Finding the share of As replaced by P that gives Al2Ga2InAs5 (Cm) its target formation energy

We want the share of As replaced by P at which the formation energy of Al2Ga2InAs5 (Cm) comes to -0.46 eV/atom, give or take 0.01 eV/atom, and we are finding it with MACE-MPA-0 in MACE. Runs are only possible at 0, 20, 60, 80 and 100 %.

First up is the run at 60 %, which gives -0.43 eV/atom. That is too high, and one run doesn't tell us which way to go, so we tried 20 % next. It gives -0.39 eV/atom.

That step went the wrong way, so we crossed to the other side, at 100 %. It gives -0.46 eV/atom. This is close enough to the target of -0.46 eV/atom, and we stop after three runs.